## Finding a crystal with the wanted mean nearest-neighbour distance among crystals of two elements

The goal is a mean nearest-neighbour distance of 1.96 Å, within 0.02 Å, among 11 crystals of two elements. We calculate candidates one by one with HSE06 in the unnamed code. The table lists the mean atomic mass of each candidate, which is already known.

```
candidate  structure  mean atomic mass (u)
V7Cu          I4/mmm                    53
MgO              R3m                    20
TaB        rock salt                    96
ZnSe             R3m                    72
GaAs       rock salt                    72
CaPb2           Pnma                   151
AuSi       NiAs type                   113
VMo        CsCl type                    73
TiGe       NiAs type                    60
Ti3Cu          Pm-3n                    52
InPd       CsCl type                   111
```

For crystals of two elements, earlier results link a higher mean atomic mass to a larger mean nearest-neighbour distance in most cases, and we pick candidates accordingly.

The first candidate is VMo, and its mean nearest-neighbour distance comes out as 2.63 Å. Too high, so we pick MgO, with a lower mean atomic mass of 20 u, and get 1.97 Å. This crystal matches the target of 1.96 Å, and the search ends.